Which of the crystals of three elements has the desired effective electron mass?

Which of 15 crystals of three elements has an effective electron mass of 0.178 mₑ, within 0.030 mₑ? To find out, the effective electron mass is calculated for one candidate at a time with SCAN in GPAW 26.7.0. The structures used here were not relaxed with the same method but had been relaxed beforehand with r2SCAN. Each candidate's minimum direct gap is available from earlier calculations, and the table that follows sets these values side by side.

| candidate | structure | minimum direct gap (eV) |
|---|---|---|
| TlPbI3 | cubic perovskite | 1.472 |
| KNbSe3 | R3m | 0.872 |
| Hf3SiO8 | Immm | 3.306 |
| KBrO3 | R3m | 4.058 |
| SiSn3O8 | Immm | 2.207 |
| LuGaO3 | P6_3/mmc | 3.173 |
| GaInN2 | P3m1 | 0.603 |
| LuYO3 | P6_3/mmc | 3.453 |
| YAlO3 | cubic perovskite | 3.989 |
| Na3AlF6 | Fm-3m | 6.953 |
| KNbO3 | R3m | 3.740 |
| ZnCdTe2 | P3m1 | 1.003 |
| SiGeO4 | P1 | 5.122 |
| ScGaN2 | P3m1 | 2.645 |
| ScAgS2 | P3m1 | 2.295 |

The choice of candidates is guided by what earlier results show for crystals of three elements, namely that those with a larger minimum direct gap mostly have a larger effective electron mass.

The search begins with SiSn3O8, which yields 0.247 mₑ. Being above the target, the result points toward a smaller minimum direct gap, so we calculate TlPbI3 (1.472 eV) and find 0.162 mₑ. Because this result meets the target of 0.178 mₑ within the tolerance, this crystal is the one the search was after.